Task: among 14 crystals of space group P-4m2, find one whose mean nearest-neighbour distance is 2.533 Å, within 0.030 Å. The mean nearest-neighbour distance comes from LDA calculations in VASP 6.6.1, done one at a time. The mean atomic mass is already known for every candidate:

```
candidate      mean atomic mass (u)
Hf4TiSi2GeO16                  47.8
Li2Zn2AsP                      41.8
Ga2AsP                         61.3
B2AsP                          31.9
CdPbS2                         95.9
Al2AsP                         40.0
KGaCuAs2                       64.4
ScZrNi3Ru3                     76.9
Mg3FeTe4                       79.9
GaAgSe2                        83.9
WMo3N2                         83.3
ZrHfSe4                        97.6
Zr2Al3In3                      76.0
ZrHf4TiSi2O16                  48.6
```

For crystals of space group P-4m2, earlier results show that the mean nearest-neighbour distance is mostly larger where the mean atomic mass is higher. This helps in choosing which candidate to try.

ScZrNi3Ru3 is calculated first. The result is 2.624 Å.

Since the value is too high, KGaCuAs2 is chosen next for its lower mean atomic mass, 64.4 u. It gives 2.608 Å.

The result is above the target. A crystal with a lower mean atomic mass is next, Ga2AsP at 61.3 u, and it gives 2.369 Å.

Given the rule of the search and the results of three runs, the wanted mean atomic mass should be between 61.3 u and 64.4 u. No candidate that has not yet been tried has a value in that span, so the search ends without a match. The best result was 2.608 Å, for KGaCuAs2.